This brief records a search for the share of Ca replaced by Mg that brings the electronic permittivity of CaF2 (fluorite) to 2.254, to within 0.007, using PBE as implemented in VASP. Results can be obtained at 0, 25, 50, 75 and 100 %. Intermediate or additional settings are not available.

A first calculation is made at 50 %, with the result 2.208. A second run is needed to find the direction, the first value being too low. It is made at 100 % and gives 2.097. On a linear estimate from the last two runs, about 29 % is required. The run at 25 %, closest to this, gives 2.237. The last step went in the right direction but not far enough, so 0 % is tried next. It gives 2.254. The value is sufficiently close to the target of 2.254, and the search is complete after four runs.